**Locating the pressure at which AlBN2 (Amm2) attains a given minimum direct gap**

We seek the pressure at which the minimum direct gap of AlBN2 (Amm2) equals 2.842 eV to within 0.004 eV. The calculations use LDA as implemented in CP2K 2026.2. Prior to these calculations, the structures were relaxed with rVV10. Runs are limited to 0, 0.5, 1 and 1.5 GPa, and no intermediate settings are available.

A first calculation is made at 1 GPa and gives 2.817 eV. Because this is below the target and one run cannot show the trend, a second run at 0.5 GPa is needed. It yields 2.789 eV. From the last two runs, a linear estimate puts the target at roughly 1.45 GPa. The run at 1.5 GPa, the nearest available setting, gives 2.844 eV. The result is within the tolerance of the target value, so no further runs are needed.